For TiO2 (P6_3/mmc), I need the share of Ti replaced by Ge that brings the mean nearest-neighbour distance to 1.7432 Å, within 0.0050 Å. The runs use rigid-ion Morse in LAMMPS. Only 0, 25, 50, 75 and 100 % can be computed, so I stay with those.

First run, at 25 %: 1.7544 Å.

The value is too high, and one run gives no direction. Second run at 50 %: 1.7290 Å. The search ends without a match. 25 % and 50 % are neighbouring settings whose results bracket 1.7432 Å, yet both miss the tolerance. I keep 25 % as the closest, at 1.7544 Å. Interpolating linearly, 1.7432 Å would be reached at about 36 %.